This entry searches for the strain along [11-20] under uniaxial stress at which the volume per atom of Zn5Te2Se2S (R3m) is 24.205 Å³, allowing 0.020 Å³. PET-MAD-S 1.6 calculations in UPET 0.3.1 supply the values. Runs are possible only at the following settings: -1.2, 0, +1.2 and +2.4 %.

Starting at 0 %, the calculation gives 24.338 Å³.

The value so far is too high. Since stretching a crystal usually gives it more volume, the next run moves to −1.2 %, which gives 24.200 Å³.

That is close enough to the target of 24.205 Å³, and the search stops after two runs.